Sought: the biaxial strain in the (001) plane at which BeNi (CsCl type) has an in-plane stress of 1.625 GPa, within 0.300 GPa. Calculated with PBEsol in VASP 6.6.1. No settings other than -1.6, -0.8, +0.8 and +1.6 % are available for runs.

At −0.8 % the result is −1.022 GPa. The value so far is too low. Since more stretching needs more tensile stress, the next run uses +1.6 %, which gives 3.770 GPa. By a straight line through the last two runs, the target lies near +0.53 %. At +0.8 %, the nearest available setting, the result is 1.435 GPa. This meets the target within the tolerance. The search ends after three runs.